SiO2 (rutile) and biaxial strain in the (001) plane: a step-by-step search for a wanted effective hole mass

The task is to find the biaxial strain in the (001) plane at which SiO2 (rutile) has an effective hole mass of 1.14 mₑ, give or take 0.01 mₑ. We use WC in GPAW 26.7.0 and try one setting after another. Only -3, -2, -1 and 0 % are available as settings for the runs, and any answer must be chosen from among them.

To get started, we calculate at 0 % and obtain 1.25 mₑ.

Since the first run sat at the edge of the available settings and its value was too high, all remaining candidates lie on one side. Of these, −2 % comes next, and it gives 1.17 mₑ.

A straight line through the last two runs reaches the target at about −2.8 %. The nearest setting available is −3 %, and it gives 1.14 mₑ.

The result lies within the tolerance, which means the search is finished. Reaching 1.14 mₑ took three runs.